The bulk modulus of crystals of space group P3m1 that contain carbon and the search for a target value

This search looked for a crystal among 11 crystals of space group P3m1 that contain carbon with a bulk modulus of 194 GPa, within 8 GPa. The bulk modulus was computed one candidate at a time, with PET-MAD-S 1.6 in UPET. From earlier calculations, the formation energy of every candidate was already known. These values are listed below.

```
candidate	formation energy (eV/atom)
Si4SnC3	0.3490
ZrHf2C2N	-1.4515
Zr2TaSi3C6	-0.1639
TaSi2Ge2C	0.2296
HfMoCN	-0.8665
Si3C	0.2786
VW3CN3	-0.4383
Ge7C	0.3391
BaCd2TeC	-0.0965
SiSnC	0.4816
NbVCN	-0.8900
```

Earlier results showed a trend for crystals of space group P3m1 that contain carbon: those with a higher formation energy mostly had a lower bulk modulus. This guided which candidate was tried. First, VW3CN3 was calculated, giving a bulk modulus of 314 GPa. Because the result was too high, the search turned to a higher formation energy. SiSnC, with a formation energy of 0.4816 eV/atom, gave 108 GPa. From a straight line through the last two results, the target corresponded to a formation energy of about 0.0976 eV/atom. Among the candidates left, TaSi2Ge2C was nearest at 0.2296 eV/atom. Its result was 118 GPa. Because the result was too low, the search turned to a lower formation energy. Zr2TaSi3C6, with a formation energy of -0.1639 eV/atom, gave 182 GPa. After four runs, the search ended without a match. Based on the results so far and the rule that guided the search, the wanted crystal should have had a formation energy between -0.4383 eV/atom and -0.1639 eV/atom, but none of the untried candidates fell in that range. The closest result was that of Zr2TaSi3C6, at 182 GPa.